# Matching a target lattice parameter a among crystals of space group P-31m that contain oxygen

Calculations with PET-OMAD-S in UPET were made for one candidate after another, to find among 12 crystals of space group P-31m that contain oxygen one with a lattice parameter a of 5.302 Å within 0.020 Å.

For all candidates, the mean atomic mass had been known in advance:

| candidate | mean atomic mass (u) |
|---|---|
| Nb2PbO6 | 54 |
| SrW2O6 | 61 |
| CaAs2O6 | 32 |
| PbSb2O6 | 61 |
| SrSb2O6 | 47 |
| SrBi2O6 | 67 |
| BaW2O6 | 67 |
| HgAs2O6 | 50 |
| AlGaIn2O4 | 49 |
| SrAs2O6 | 37 |
| CdAs2O6 | 40 |
| PbAs2O6 | 50 |

Among crystals of space group P-31m that contain oxygen, a higher mean atomic mass had mostly gone with a larger lattice parameter a in earlier results, and the candidates were chosen accordingly.

The first candidate was PbSb2O6, with a lattice parameter a of 5.343 Å. The result exceeded the target, and Nb2PbO6, whose mean atomic mass was 54 u, was chosen for its lower mean atomic mass. It gave 5.312 Å. After two runs, Nb2PbO6 was found to meet the target of 5.302 Å, with 5.312 Å.